Using VASP 6.6.1 and PBEsol, we sought the pressure at which the lattice parameter a of AlP (wurtzite) comes to 3.808 Å, with a tolerance of 0.003 Å. Runs are available only at 0, 1, 2, 3 and 4 GPa.

A first calculation at 0 GPa yields 3.862 Å. With the value too high and given that pressure usually shortens the lattice parameters, the search continues at 1 GPa: 3.847 Å.

A linear estimate from the last two runs puts the target at about 3.6 GPa, so we run the closest setting, 4 GPa, and get 3.807 Å. The result is within tolerance, which ends the search after three runs.

In order of execution, the runs were as follows.

| pressure (GPa) | a (Å) |
|---|---|
| 0 | 3.862 |
| 1 | 3.847 |
| 4 | 3.807 |